### Control of volume per atom in Li (fcc) by share of Li replaced by Cu

This section searches for the share of Li replaced by Cu that gives Li (fcc) a volume per atom of 13.30 Å³, with a tolerance of 0.40 Å³. All runs use PBE, as implemented in GPAW. The available settings are limited to 0, 25, 50 and 100 %.

The first run, at 25 %, gives 15.42 Å³.

This is too high, and one run does not show in which direction to go, so a second run is made at 100 %. It gives 12.08 Å³.

A linear estimate from the last two runs places the target near 73 %. The closest setting that can be run is 50 %, and it gives 13.09 Å³.

The result lies within the tolerance, so the search stops here.